The aim here is to find the biaxial strain in the (110) plane at which ZnTe (zinc blende) has a band gap of 2.085 eV, within 0.010 eV, using HSE06@PBE calculations in GPAW. Structural relaxation was carried out separately, using PBEsol, before the properties were calculated. Calculations can be carried out only at 0, +0.5, +1 and +1.5 %, so any answer is restricted to these settings.

We start at 0 %, which gives 2.230 eV. The first run used a setting at the end of the available range, and its result was too high. Only settings on one side therefore remain, and the next to try is +1 %, which gives 2.080 eV. That is within the tolerance of the target value, and no further runs are needed. Between the runs made, the value of 2.085 eV itself would be reached at approximately +0.967 %.